# Target longitudinal speed of sound among crystals of four elements

Among 9 crystals of four elements, I search for a longitudinal speed of sound of 5.7 km/s within 0.1 km/s, using PBEsol in VASP for one candidate after another. Earlier calculations provide the volume per atom for each candidate, as follows.

```
candidate          volume per atom (Å³)
LaYV2O8 (I-4m2)                   14.03
Sc2AlInN4 (P3m1)                  13.51
AlBSbAs (R3m)                     20.61
ZnCd3Se3S (Amm2)                  25.81
ZrHf2TiN4 (I-4m2)                 11.04
Mg2CdTe2Se (P3m1)                 31.16
ScAuTeS (Pmm2)                    22.17
Nb3V3CoRh (R3)                    14.46
CaMg2CdSe4 (Cm)                   28.64
```

Earlier results for crystals of four elements show that those with a larger volume per atom mostly have a lower longitudinal speed of sound. I used this to choose among the candidates.

ZrHf2TiN4 comes first, and its longitudinal speed of sound is 7.0 km/s.

That is too high, so I take a crystal with a larger volume per atom next: Nb3V3CoRh, with 14.46 Å³. It gives 6.4 km/s.

A linear estimate from the last two results points to a volume per atom near 18.45 Å³. The closest remaining candidate is AlBSbAs, at 20.61 Å³, which gives 5.7 km/s.

So this crystal is the one I was looking for, found after three runs.